In this section, the pressure was sought at which the lattice parameter c of MgZnSn2O4 (P4/nmm) reached 15.090 Å to within 0.040 Å. The runs were made with PBE+D3(BJ) in the unnamed code. Only the settings 0, 1, 2, 3 and 4 GPa were open to calculation.

The search began at 0 GPa, where the value came out at 15.599 Å.

The value obtained so far was too high. Since pressure usually shortens the lattice parameters, the next run used 2 GPa, which gave 15.102 Å.

This lay within the tolerance of the target, and the search ended there after two runs.